The aim is to find, among 15 crystals with the Heusler structure that contain bismuth, a crystal whose formation energy is within 0.0200 eV/atom of -0.1499 eV/atom. Each candidate is calculated in turn with PBEsol in VASP 6.6.1. Known values of mean atomic mass for the candidates are given below.

| candidate | mean atomic mass (u) |
|---|---|
| CsNa2Bi | 96.97 |
| Li2CuBi | 71.60 |
| LiAg2Bi | 107.92 |
| CsK2Bi | 105.02 |
| NaLi2Bi | 61.46 |
| AgPd2Bi | 132.42 |
| Li2AgBi | 82.68 |
| AuPd2Bi | 154.70 |
| LiTl2Bi | 156.17 |
| NaHg2Bi | 158.29 |
| LiPd2Bi | 107.19 |
| KNa2Bi | 73.51 |
| LiHg2Bi | 154.28 |
| CuAu2Bi | 166.62 |
| Ni2AuBi | 130.83 |

Previous results for crystals with the Heusler structure that contain bismuth link a higher mean atomic mass mostly to a higher formation energy, and the choice is based on this.

1. The first candidate, AuPd2Bi, gives -0.2063 eV/atom.
2. This is too low, so a crystal with a higher mean atomic mass follows: CuAu2Bi (166.62 u), which gives 0.2042 eV/atom.
3. Linearly, the last two results point to a mean atomic mass of about 156.34 u. Among the remaining candidates, LiTl2Bi (156.17 u) is closest. It gives -0.1460 eV/atom.

This is the crystal sought, and the search ends.